# A search for a given maximum zone-centre phonon frequency without LO shift among crystals that contain tellurium

We search 16 crystals that contain tellurium for a maximum zone-centre phonon frequency without LO shift of 344.9 cm⁻¹, within 10.0 cm⁻¹, using rVV10 calculations in the unnamed plane-wave code, one candidate after another. Known from earlier calculations, the mean nearest-neighbour distance of each candidate is given in the following table.

| candidate | mean nearest-neighbour distance (Å) |
|---|---|
| SiTe2 (Ibam) | 2.57 |
| BiTeS2 (C2) | 2.65 |
| GeSb2Te4 (R-3m) | 3.05 |
| ScInTe3 (Cmc2_1) | 2.86 |
| GeSnTeSe (R3m) | 2.89 |
| In2GeTe4 (R3m) | 2.96 |
| Sb2Te3 (R-3m) | 3.10 |
| BiSb3Te2Se4 (Cm) | 2.96 |
| W4TeS7 (P3m1) | 2.47 |
| ZrNbTe2S2 (P-6m2) | 2.74 |
| Bi2Te2S (R-3m) | 3.07 |
| In2GeBi2Te7 (P-3m1) | 3.06 |
| In2Te3 (R-3m) | 3.01 |
| AlSiTe3 (P-31m) | 2.57 |
| BiSbTeSe2 (R3m) | 2.97 |
| Mo3SnTe8 (Pmm2) | 2.81 |

Among crystals that contain tellurium, earlier results show that a larger mean nearest-neighbour distance mostly goes with a lower maximum zone-centre phonon frequency without LO shift. We use this to choose the next candidate.

The search begins with AlSiTe3, whose maximum zone-centre phonon frequency without LO shift is 475.5 cm⁻¹. That is too high, so the next candidate should have a larger mean nearest-neighbour distance: ScInTe3, with 2.86 Å. It gives 217.1 cm⁻¹. Drawing a straight line through the last two results gives a mean nearest-neighbour distance of about 2.72 Å. The closest remaining candidate is ZrNbTe2S2, at 2.74 Å, which gives 350.0 cm⁻¹. Here the search ends, since this is the crystal we wanted.